The aim was to find the biaxial strain in the (111) plane at which the volume per atom of Cr2CoO4 (spinel) reached 10.43 Å³, within 0.01 Å³. This was done with rigid-ion Morse calculations in LAMMPS. Runs could be performed only at -2.25, -1.5, -0.75 and 0 %.

The search began at 0 %, which gave 10.53 Å³.

At this stage the result was too high. It is known that stretching a crystal usually gives it more volume, so the search moved to −0.75 %. There the value was 10.43 Å³. Since this fell within the tolerance, the search stopped after two runs.